The goal is a minimum direct gap of 2.7 eV, within 0.1 eV. There are 11 crystals of space group Cmmm to choose from, and each is calculated with HSE06@PBE in GPAW 26.7.0 only when needed. The crystal structures were relaxed beforehand with r2SCAN, a different method from the one used for these values. Known in advance is the mean atomic mass of each candidate, as listed here:

| candidate | mean atomic mass (u) |
|---|---|
| La2LuAl3O9 | 45.18 |
| Hf3GeO8 | 61.34 |
| Si3SnO8 | 27.58 |
| HfSnO4 | 60.20 |
| CaBrCl | 51.81 |
| CsAsCl4 | 58.27 |
| CsAsI4 | 119.24 |
| CsAsBr4 | 87.91 |
| SiGeO4 | 27.45 |
| Ta2O5 | 63.13 |
| SiGe2SnO8 | 35.00 |

To pick the next candidate, we use a trend seen in earlier results for crystals of space group Cmmm: a higher mean atomic mass mostly comes with a smaller minimum direct gap.

Starting with SiGe2SnO8, the result is 3.8 eV.

Since the result is too high, we pick a crystal with a higher mean atomic mass, namely CsAsCl4 (58.27 u), and get 3.1 eV.

From a linear estimate based on the last two results, the target lies near a mean atomic mass of 71.57 u. We take Ta2O5 (63.13 u) and get 4.6 eV.

Against the rule of thumb, Ta2O5 takes the result further from the target. Clearly mean atomic mass is not the only factor, and the search continues. With the value above the target, CsAsBr4 is chosen for its higher mean atomic mass of 87.91 u. It yields 2.7 eV.

This crystal matches the target of 2.7 eV within the tolerance, so it is the one we were looking for.